We look for the strain along [010] under uniaxial stress at which the band gap of BiSCl (Pnma) equals 1.631 eV, allowing a tolerance of 0.006 eV. The answer comes from calculations with PBE+D3 in SIESTA. The crystal structures were relaxed beforehand with PBE+D3(BJ), a different method from the one used for the values here. The runs were limited to 0, +1, +2 and +3 %, and any answer has to be chosen from among these settings.

Run one is made at 0 %. It gives 1.756 eV. The search began at one boundary of the settings, where the value proved too high. Moving to the only side left, it tries +1 % and finds 1.720 eV. Drawing a straight line through the last two points gives about +3.5 % for the target. The nearest setting we can use is +3 %. It gives 1.634 eV. This is within the tolerance, so the search ends here.